Here we search among crystals. There are 13 crystals of space group P6_3/mmc to choose from. We want an elastic constant C33 of 219.4 GPa (within 20.0 GPa). Each calculation uses UPET with PET-MAD-S 1.6 and covers one candidate. We already know the volume per atom of every candidate from earlier calculations. Here they are.

```
candidate  volume per atom (Å³)
BaZrTe3                  34.763
Ti3SiB2                  13.134
K2InAs                   32.121
AlCuO2                    9.925
InPd2                    16.741
Pd                       14.944
NaCuAs                   20.535
HfNbN2                   11.181
NaAgAs                   19.074
MgCuSb                   20.503
AlInS3                   20.660
CuAgSi                   14.488
ZrHfN2                   11.928
```

We can use a trend seen in crystals of space group P6_3/mmc. Those with a larger volume per atom mostly have a lower elastic constant C33.

1. Our first calculation is for MgCuSb. It gives 65.0 GPa.
2. To bring the value up, the next candidate has a smaller volume per atom: Ti3SiB2 (13.134 Å³). The result is 213.0 GPa.

So this is the crystal that matches the target of 219.4 GPa. The search ends.